We want the strain along [100] under uniaxial stress at which GaIn3Cu4O8 (P2/m) has a density of 6.35 g/cm³, to within 0.01 g/cm³, and we find it with PET-OMAD-S calculations in UPET 0.3.1. Results can be obtained for 0, +1, +2 and +3 % and nothing in between.

At 0 %, the first calculation comes out at 6.38 g/cm³.

The value so far is too high. Since stretching a crystal usually lowers its density, the next setting to try is +1 %, which gives 6.35 g/cm³.

With this result inside the tolerance, the search is complete after two runs.